The goal is a formation energy of −2.82 eV/atom, to within 0.10 eV/atom, among 11 crystals that contain hafnium. Candidates are calculated one after another with PBE in SIESTA. Previous calculations provide the mean nearest-neighbour distance for each candidate, shown in the table.

| candidate | structure | mean nearest-neighbour distance (Å) |
|---|---|---|
| Sr2HfRuO6 | P4/mcc | 2.1437 |
| Hf2RuSiN4 | Pmmm | 2.0907 |
| HfTiGe2 | P-6m2 | 2.7820 |
| ZrHf2TiSe8 | C222 | 2.6173 |
| HfTi2Pb3O9 | Pm | 2.0444 |
| ZrHf4GeO12 | I222 | 1.9036 |
| Hf4TeSe2S5 | Cm | 2.6053 |
| Hf7Nb2 | P-6m2 | 2.9178 |
| HfNF | half-Heusler | 2.2461 |
| HfAlC2 | P-6m2 | 2.1592 |
| Ba3Zr2HfO9 | P4/mmm | 2.2858 |

Among crystals that contain hafnium, a larger mean nearest-neighbour distance has mostly gone with a higher formation energy in earlier results, and the search uses this.

The first candidate is ZrHf2TiSe8, with a formation energy of −1.15 eV/atom.

Since that is too high, Sr2HfRuO6, with a smaller mean nearest-neighbour distance of 2.1437 Å, is next. Result: −2.75 eV/atom.

This is the crystal that was looked for. Total: two runs.